**Selection from sheets that contain sulfur by interlayer binding energy**

Which of 13 sheets that contain sulfur has an interlayer binding energy of 0.3812 J/m², within 0.0090 J/m², is examined here with PBE+D3(BJ) in VASP, the interlayer binding energy being calculated for one candidate at a time.

For each candidate, the layer spacing obtained in earlier calculations is given in the table below.

| candidate | form | layer spacing (Å) |
|---|---|---|
| TiSeS | parallel, S over Ti | 5.997 |
| GeSeS | turned 180°, S over Se | 6.578 |
| GaInS2 | parallel, S over a hollow | 7.897 |
| HfTeS | parallel, S over a hollow | 6.569 |
| TiS2 | parallel, S over Ti | 5.816 |
| Al2SeS | turned 180°, Se over S | 8.575 |
| In2SeS | turned 180°, Se over a hollow | 8.143 |
| TaS2 | turned 180°, S over Ta | 6.034 |
| HfS2 | parallel, S over S | 6.326 |
| BiSbS3 | turned 180°, S over Bi | 9.225 |
| WS2 | parallel, S over S | 6.682 |
| ZrS2 | parallel, S over a deeper S | 5.747 |
| ZrSeS | turned 180°, S over Se | 6.466 |

Earlier results indicate that, within sheets that contain sulfur, the interlayer binding energy mostly falls as the layer spacing rises: those with a larger layer spacing have a lower interlayer binding energy. The search was directed on this basis. A value of 0.2925 J/m² is found for the first candidate, In2SeS. The result lies below the target. Accordingly, WS2, whose layer spacing of 6.682 Å is smaller, is calculated next and gives 0.3588 J/m². A straight line through the last two results places the target at a layer spacing of about 6.188 Å. Of the remaining candidates, HfS2 comes nearest (6.326 Å) and gives 0.2624 J/m². For HfS2, the result departs from the target rather than approaching it, which shows that the layer spacing does not fully determine the outcome. The search proceeds. To raise the result, a crystal with a smaller layer spacing is selected: ZrS2 (5.747 Å). Its calculation yields 0.3855 J/m². This crystal meets the target within the tolerance and is thus the one being looked for.